# The formation energy of crystals of three elements: locating a target value

We have 12 crystals of three elements. We look for one with a formation energy of -1.481 eV/atom, within 0.070 eV/atom. Each candidate is calculated separately with PBE, using VASP. The mean atomic mass is known in advance for each crystal. Here are the values.

| candidate | mean atomic mass (u) |
|---|---|
| Ga2InP3 (Cm) | 58 |
| In8Sb3P5 (Pm) | 90 |
| Si3Ge8Pb3 (Cm) | 92 |
| Zr2HfSe6 (I4/mmm) | 93 |
| Mn6Ga16Rh7 (Fm-3m) | 75 |
| LaInSb (I4_1md) | 125 |
| Sc3MnGe3 (Pnma) | 58 |
| YbNbO4 (Cmmm) | 55 |
| Sc5GaN6 (P-6m2) | 32 |
| Ho2Fe12P7 (P-6) | 58 |
| TaNbW2 (C2/m) | 160 |
| CoNi2Pd (F-43m) | 71 |

Earlier results for crystals of three elements show that those with a higher mean atomic mass mostly have a higher formation energy. We use this to choose the next candidate. Start with Mn6Ga16Rh7. Its formation energy is -0.280 eV/atom. The result lies above the target. So we turn to Sc5GaN6, which has a lower mean atomic mass of 32 u. Its value is -1.515 eV/atom. This crystal meets the target of -1.481 eV/atom. We stop after two runs.